# Searching crystals that contain silicon for a target maximum zone-centre phonon frequency without LO shift

The search is among 11 crystals that contain silicon. The target is a maximum zone-centre phonon frequency without LO shift of 395.9 cm⁻¹, within 20.0 cm⁻¹. Calculations are made singly, with PBEsol in SIESTA 5.4.2. Earlier calculations give the following values of volume per atom for the candidates.

| candidate | volume per atom (Å³) |
|---|---|
| MgSiO3 (R-3) | 8.95 |
| TiSiO4 (Cmmm) | 9.16 |
| OsSi (P2_13) | 13.41 |
| MoSi2 (P6_222) | 13.27 |
| SnSiO4 (Pc) | 15.14 |
| CdSiAs2 (I-42d) | 23.79 |
| SrMgSi (P4/nmm) | 25.37 |
| Si2Ge3Sn3 (P3m1) | 26.75 |
| ZrMoSi2 (Pmm2) | 16.12 |
| CaSi2 (R-3m) | 21.95 |
| Si3Sn (P-4m2) | 23.49 |

It has been found for crystals that contain silicon that, where the volume per atom is larger, the maximum zone-centre phonon frequency without LO shift is mostly lower. This guides the search.

The search begins with SrMgSi. It gives 304.2 cm⁻¹. This is too low. So a crystal with a smaller volume per atom is taken next: Si3Sn, with 23.49 Å³. It gives 459.1 cm⁻¹. The last two results are joined by a straight line. It meets the target near a volume per atom of 24.26 Å³. So CdSiAs2 is taken, at 23.79 Å³, and gives 391.4 cm⁻¹. This crystal is accordingly the one looked for, and no further crystals are examined.